To find a crystal among 12 crystals of three elements with a formation energy of -2.344 eV/atom to within 0.090 eV/atom, sequential MACE-MPA-0 calculations were carried out in MACE. Earlier calculations had provided the mean nearest-neighbour distance for every candidate, as summarised in the following table.

| candidate | structure | mean nearest-neighbour distance (Å) |
|---|---|---|
| Ga2CuO4 | spinel | 2.001 |
| LaYO3 | Pnma | 2.290 |
| AlAg6Sb | Pmm2 | 2.896 |
| PdPtSe4 | P2_1/c | 2.554 |
| Fe3Co2Pd | P-3m1 | 2.463 |
| AgGaS2 | I-42d | 2.382 |
| TaAlCo | Cmmm | 2.661 |
| Sc3AlN4 | Pm-3m | 2.216 |
| ZrHf2C3 | Immm | 2.326 |
| TiNb3N4 | Pm-3m | 2.201 |
| Si2N2O | Imm2 | 1.675 |
| Si3CO8 | R3m | 1.511 |

The selection relied on a trend observed earlier for crystals of three elements: where the mean nearest-neighbour distance was larger, the formation energy was mostly higher as well.

The search started with ZrHf2C3 and obtained -0.974 eV/atom.

This result was too high, so a crystal with a smaller mean nearest-neighbour distance was taken next: Si2N2O, with 1.675 Å, gave -1.710 eV/atom.

As the result was too high, Si3CO8 followed, with a smaller mean nearest-neighbour distance of 1.511 Å. It gave -2.341 eV/atom.

The result met the target of -2.344 eV/atom within the tolerance, and this crystal was taken as the one sought.